### Finding the strain along [110] under uniaxial stress that gives Si (diamond) a chosen band gap

The task is to find the strain along [110] under uniaxial stress at which Si (diamond) has a band gap of 0.33 eV, within 0.02 eV, using PBEsol in ABINIT 10.8.3. Calculations are available only at 0, +1.5, +3 and +4.5 %.

At 0 %, the first run gives 0.46 eV. At the first setting, which lies at one end of those available, the value is too high. It follows that the next candidate is +3 %. This run gives 0.16 eV.

The last two runs, joined by a straight line, point to about +1.3 %. At +1.5 %, the nearest available setting, the value is 0.32 eV. That lies close enough to the target of 0.33 eV, and the search stops here.